Here we search for the share of Te replaced by S that gives Sb2Te3 (single layer) an effective electron mass of 0.199 mₑ, within 0.005 mₑ. Each run is a calculation with PBE in VASP. Only the settings 0, 16.7, 41.7, 75 and 100 % can be used for the runs, so we have to pick from this list.

For a start, we try 0 %, which gives 0.105 mₑ.

Here is what we know so far: the first run used the end of the range, and its value is too low. The remaining settings all lie on one side of it. Trying 16.7 % next, we get 0.121 mₑ.

Following a straight line through the last two runs, the target should be at about 98 %. So we try 100 %, the nearest available setting, and get 0.214 mₑ.

If we draw a straight line through the last two results, it hits the target at about 87 %. We run the nearest available setting, 75 %, and get 0.196 mₑ.

That is close enough to the target of 0.199 mₑ, so the search stops here after four runs.